Matching a target effective electron mass within a set of crystals of space group I4mm

The question here is which of 12 crystals of space group I4mm has an effective electron mass of 0.353 mₑ, within 0.020 mₑ, where the effective electron mass is calculated with r2SCAN in VASP one candidate at a time. Earlier calculations already give the minimum direct gap of each candidate, as listed in the table below.

```
candidate,minimum direct gap (eV)
BaSrTi2O6,2.25
LaLuMgO4,3.47
TaSbO5,2.59
Ba2Ca2BiAsS,0.80
BaHf2PbO6,4.20
SrCaTi2O6,2.39
LaYMgO4,3.33
Mg4PbSe2S3,1.41
Ca3HfTiO7,2.56
Sc3AlGaN5,0.75
CaLaAlO4,3.90
MgPb2Te2Se,1.14
```

For crystals of space group I4mm, earlier results suggest that the minimum direct gap and the effective electron mass mostly rise together, so those with a larger minimum direct gap tend to have a larger effective electron mass. This guides the choice. Starting with BaSrTi2O6, the effective electron mass is 0.642 mₑ. That is too high, so a crystal with a smaller minimum direct gap is next: Sc3AlGaN5, whose minimum direct gap is 0.75 eV. It gives 0.281 mₑ. From a straight line through the previous two points, the target should correspond to a minimum direct gap near 1.05 eV. MgPb2Te2Se, with 1.14 eV, is the closest candidate left and comes out at 0.183 mₑ. The value for MgPb2Te2Se moved against the expected direction, so the minimum direct gap is not all that counts here. We proceed with the remaining candidates. Because the result is too low, we choose Mg4PbSe2S3 next, whose minimum direct gap of 1.41 eV is larger. Its value is 0.355 mₑ. This is the crystal we were looking for, so the search ends here, after four runs.